Which pressure gives GaPO4 (P3_121) a mean nearest-neighbour distance of 1.5767 Å, within 0.0006 Å? Runs with LDA in Quantum ESPRESSO settle it. The search is limited to 0, 4, 8 and 16 GPa, as runs at other settings are not possible.

At 0 GPa the result is 1.5800 Å. The current value is too high. It is known that pressure usually brings the atoms closer together. This points to 4 GPa, and the run there gives 1.5766 Å. Close enough to the target. Search finished after two runs.